Here we search 13 crystals of space group F-43m for a band gap of 1.0 eV, allowing 0.2 eV either way. Every calculation is an HSE06 run in VASP 6.6.1, made for one candidate before moving on. Before these calculations were made, each structure was relaxed using r2SCAN.

We start from the following table, which gives the known mean atomic mass of each candidate.

```
candidate    mean atomic mass (u)
MgCr4CoO8                    29.9
SrCaZrHfO6                   49.3
SiPb6O8                      93.3
LiLuRhSb                    101.6
CsRbAgSbCl6                  66.1
NaHfTiBiO6                   55.4
BaCaScTaO6                   49.9
Zn4SiSnO8                    38.3
ReTeS                       115.3
BaSrTiSnO6                   48.8
SiGe6O8                      39.5
SiSn6O8                      57.9
CaCr4CoO8                    31.1
```

Among crystals of space group F-43m, a higher mean atomic mass has mostly gone with a smaller band gap in earlier results, and this guides which candidate to try. We begin with CsRbAgSbCl6, and its band gap is found to be 2.2 eV. Since the value is too high, we choose SiPb6O8, with a higher mean atomic mass of 93.3 u, and obtain 3.1 eV. This result for SiPb6O8 runs against the rule of thumb, showing that other things besides the mean atomic mass matter. The search continues. Since the value is too high, we choose ReTeS, with a higher mean atomic mass of 115.3 u, and obtain 0.5 eV. Drawing a straight line through the two most recent results, we expect the target near a mean atomic mass of 111.1 u. The closest remaining candidate is LiLuRhSb, at 101.6 u, which yields 0.9 eV. This is the crystal that meets the target of 1.0 eV, and we stop after four runs.